The question is which biaxial strain in the (10-10) plane brings the volume per atom of ZnHgTeSe (R3m) to 26.9 Å³, within 0.1 Å³. Calculations with LDA in CP2K 2026.2 answer it. The available settings are limited to -3, -2, -1 and 0 %.

The search begins at 0 %, with a result of 27.7 Å³. Current result: too high. Because stretching a crystal usually gives it more volume, the search moves to −1 %. Result: 27.4 Å³. The last two runs, joined by a straight line, put the target near −2.7 %. The run at −3 %, the closest setting available, gives 26.9 Å³. The target was 26.9 Å³. This result is within tolerance, and the search stops here.